At what share of Cl replaced by I does LiCl (rock salt) have a volume per atom of 26.4 Å³, within 0.5 Å³? This is determined by calculation, using r2SCAN in GPAW. Runs are limited to 0, 12.5, 50, 87.5 and 100 %, and no intermediate settings are available.

At 12.5 % the result is 18.2 Å³. The value is below the target. With only one point the direction is unknown, so we tried 87.5 %, which gives 26.2 Å³. The value falls within tolerance, which concludes the search after two runs.